We look for a crystal with a change in volume per atom of 0.954 %, within 0.060 %, among 13 cadmium-doped crystals that contain gold, calculating one candidate after another with PET-OMAD-S in UPET. The distance to the site's neighbours of every candidate is known from earlier calculations and is listed here.

```
candidate   crystal structure                                                                defect  mean distance to neighbours (Å)
LuInAu2               Heusler                                            Cd-doped, cell of 32 atoms                           2.9436
Ni4CuAuSn2               R-3m                                            Cd-doped, cell of 32 atoms                           2.7776
Mg3Au                P6_3/mmc  Cd-doped, −0.8% biaxial strain in the (0001) plane, cell of 32 atoms                           2.9509
NaAu2             cubic Laves                                            Cd-doped, cell of 24 atoms                           3.2437
Mg2Zn2AgAu              P-6m2                                            Cd-doped, cell of 36 atoms                           2.6999
ZrAu2                  I4/mmm                                            Cd-doped, cell of 27 atoms                           2.9257
La2Al6AgAu               P4mm                                            Cd-doped, cell of 30 atoms                           2.7226
InAuTe2                  P3m1                                            Cd-doped, cell of 36 atoms                           2.8497
CuAu5Sn6                 C2/m                                            Cd-doped, cell of 36 atoms                           2.8870
CuAu                   P4/mmm                                            Cd-doped, cell of 32 atoms                           2.7475
AgAuPd2                  P2/m                                            Cd-doped, cell of 32 atoms                           2.8331
Au5Sb                     R32                                            Cd-doped, cell of 24 atoms                           2.9074
Ti6AuIr                  Pm-3                                            Cd-doped, cell of 32 atoms                           2.8563
```

Previous results for cadmium-doped crystals that contain gold suggest a useful rule: where the distance to the site's neighbours is larger, the change in volume per atom is mostly smaller. The search makes use of this.

For Cd-doped Au5Sb, the first crystal calculated, the change in volume per atom is −1.215 %.

To bring the value up, the next choice has a smaller distance to the site's neighbours: Cd-doped La2Al6AgAu, at 2.7226 Å, giving 0.980 %.

With that result, the search has found its crystal, after two runs.